This section describes a search among 11 crystals of three elements for an effective hole mass of 0.48 mₑ, with a tolerance of 0.06 mₑ. Calculations are performed with LDA (VWN) in FLEUR, one candidate at a time. Prior to these calculations, all structures were relaxed with PBE.

The following table lists the band gap of every candidate, as known from earlier calculations.

```
candidate,structure,band gap (eV)
CsSnBr3,cubic perovskite,0.61
ZrGeO4,Cmmm,1.16
Al3As2P,I-4m2,1.39
SrMgBr4,R-3m,2.35
Sr3PbF8,Pm-3m,5.01
Sc2SeO2,I4/mmm,1.09
SiGeS4,I-4,2.16
ZrHfO4,R-3m,3.29
MgZnSe2,P3m1,1.31
BiHS,P4/nmm,0.31
ZnSiN2,R3m,0.69
```

In earlier results for crystals of three elements, the effective hole mass is mostly larger when the band gap is larger. The selection of candidates is based on this.

The calculation of SrMgBr4 is carried out first and gives 1.13 mₑ. The last result exceeds the target. A candidate with a smaller band gap is therefore calculated: ZrGeO4 (1.16 eV), which yields 1.69 mₑ. Contrary to expectation, ZrGeO4 gives a value further from the target. This indicates that the band gap is not all that counts, and further candidates are considered. A smaller band gap is sought in the next candidate because the last result lies above the target. This leads to BiHS, with 0.31 eV, which gives 0.47 mₑ. The search ends here, since this crystal reaches the target of 0.48 mₑ within the tolerance after three runs.